Density of YCo3B2 (P6/mmm) as a function of biaxial strain in the (0001) plane

The question is which biaxial strain in the (0001) plane brings the density of YCo3B2 (P6/mmm) to 7.157 g/cm³, with a tolerance of 0.008 g/cm³. It is answered with PET-OMat-S calculations in UPET. Only the following settings can be computed: 0, +1, +2 and +3 %.

Starting at 0 %, the result is 7.314 g/cm³. The last result is too high. Given that stretching a crystal usually lowers its density, the search moves to +1 %. This setting yields 7.261 g/cm³. The linear estimate from the last two runs is about +3.0 %. The closest setting that can be run is +3 %, and it gives 7.152 g/cm³. With this result the target of 7.157 g/cm³ is met within the tolerance, after three runs in total.